Runs with revPBE+D3(BJ) in PySCF are used to find the biaxial strain in the (0001) plane that brings the band gap of Al2SeS (P-6m2) to 1.126 eV, within 0.007 eV. The crystal structures come from an earlier relaxation with PBE+D3(BJ). Calculations are available only at 0, +0.8, +1.6 and +2.4 %.

A first run at +0.8 % yields 1.174 eV. This is too high, and one run does not show which way to go, so a second run follows at +2.4 %. It gives 1.086 eV. The last two runs, joined by a straight line, point to about +1.67 %. At +1.6 %, the nearest available setting, the value is 1.129 eV. That is close enough to 1.126 eV. The search needed three runs in all.

Below, each run appears in the order in which it was made.

| strain (%) | band gap (eV) |
|---|---|
| 0.8 | 1.174 |
| 2.4 | 1.086 |
| 1.6 | 1.129 |